Picking one of the crystals of space group R3m by its Young's modulus

We look for a Young's modulus of 55.14 GPa, within 4.00 GPa, among 12 crystals of space group R3m. The Young's modulus is calculated with PBE in the unnamed plane-wave code, one candidate at a time. The table below lists the volume per atom for every candidate, taken from earlier calculations.

\begin{tabular}{lr}
\hline
candidate & volume per atom (Å³) \\
\hline
GaBP2 & 16.1 \\
SnSeS & 26.3 \\
Zn4Cd3HgSe8 & 26.7 \\
Al2GaIn2P5 & 23.0 \\
AlGaIn5N7 & 14.7 \\
TiZnCS & 16.8 \\
InBSbP & 22.3 \\
GaAlSb2 & 30.1 \\
Al2Ga2AsP3 & 21.5 \\
MgHgTeSe & 31.9 \\
Al2TeC & 19.6 \\
MgPb4Te2Se3 & 30.2 \\
\hline
\end{tabular}

Earlier results for crystals of space group R3m show that those with a larger volume per atom mostly have a lower Young's modulus. We use this to guide the choice.

First up is Al2GaIn2P5, with a Young's modulus of 100.51 GPa.

Too high. The next candidate should have a larger volume per atom. We choose GaAlSb2, whose volume per atom is 30.1 Å³, and get 72.17 GPa.

We are above the target. So we look for a larger volume per atom. MgHgTeSe, at 31.9 Å³, gives 36.56 GPa.

From the last two results, a straight line points to a volume per atom of roughly 31.0 Å³. We take MgPb4Te2Se3, with 30.2 Å³, as the closest. It gives 57.65 GPa.

It meets the target within the tolerance. We have found our crystal.